**Sb (R-3m): finding the right biaxial strain in the (10-10) plane for a target strain normal to the plane**

Looking for the biaxial strain in the (10-10) plane that puts the strain normal to the plane of Sb (R-3m) at -1.596 % to within 0.200 %, using PBEsol calculations in the unnamed code. The available settings are limited to -2, -1, +1 and +2 %, and the answer must be sought among these.

First run at -2 %: 1.671 %. With the value too high and knowing that a crystal that is stretched in a plane usually gets thinner across it, we step over to +1 %. That run gives -0.745 %. The linear estimate says about +2.1 %. We ran the nearest available setting, +2 %, and got -1.497 %. That matches -1.596 % within the tolerance. Search finished.